### Search over pressure for a wanted lattice parameter a of Rb2HgF4 (I4/mmm)

It was to be found at which pressure the lattice parameter a of Rb2HgF4 (I4/mmm) comes to 4.526 Å, within 0.004 Å. For this, calculations were run with r2SCAN in VASP 6.6.1. No runs can be made at settings other than 0, 0.5, 1, 1.5 and 2 GPa.

A first run was made at 0 GPa and gave 4.589 Å. So far the value is too high. The next setting, 0.5 GPa, was picked on the side indicated by the fact that pressure usually shortens the lattice parameters, and it gave 4.567 Å. By a linear estimate through the last two runs, about 1.43 GPa would be needed. At 1.5 GPa, the nearest setting available, 4.528 Å was obtained. The target of 4.526 Å is met within the tolerance, so no further runs were needed.